# Tuning the density of Al6Co2Pt (P4/mmm) through the pressure

Aim: find the pressure at which Al6Co2Pt (P4/mmm) has a density of 5.49 g/cm³, within 0.02 g/cm³, using PBE in VASP. We can run at 0, 2, 4, 6 and 8 GPa only.

The search starts at 2 GPa, which gives 5.59 g/cm³.

The current result is too high. This points to 0 GPa, because pressure raises the density, and the run at 0 GPa gives 5.50 g/cm³.

This meets the target of 5.49 g/cm³ within tolerance, and no further runs are needed.